For Sc2SiGeO7 (Cm), the biaxial strain in the (001) plane was sought at which the minimum direct gap equals 4.72 eV, within 0.01 eV. The answer was obtained from PBEsol calculations in VASP. The answer has to be looked for among -1.6, -0.8, 0, +0.8 and +1.6 %, since runs are possible at these settings only.

At 0 %, the first run gave 4.63 eV. Too low a value was obtained, and one run does not show which way to go. A second run at -1.6 % gave 4.72 eV. With this result the target of 4.72 eV is reached within the tolerance, and the search was ended after two runs.